Searching crystals of three elements for a chosen refractive index

This example shows how to search 9 crystals of three elements for a refractive index of 2.626, to within 0.040, by calculating the refractive index of one candidate at a time with PBE in VASP 6.6.1. The table below lists the band gap of each candidate, taken from earlier calculations.

```
candidate         structure  band gap (eV)
RbNa3H4               Pm-3m          2.552
Li8Se3S               Pm-3m          2.974
Al3GaP4               P-43m          1.665
Mg3PbF8               Pm-3m          4.177
YTaO4                 I-4m2          2.522
TaAgO3                 R-3c          1.887
HfSnO3     cubic perovskite          1.795
Ti3GeO8               P-4m2          2.040
Hf3Si3N8                 R3          2.758
```

For crystals of three elements, earlier results suggest that the refractive index is mostly lower where the band gap is larger. This is our guide in choosing the next candidate. The search starts with Li8Se3S, for which we obtain 2.058. Since the value is too low, we look for a smaller band gap. TaAgO3 has 1.887 eV, and its result is 2.600. That is close enough to the target of 2.626, so the search ends with this crystal.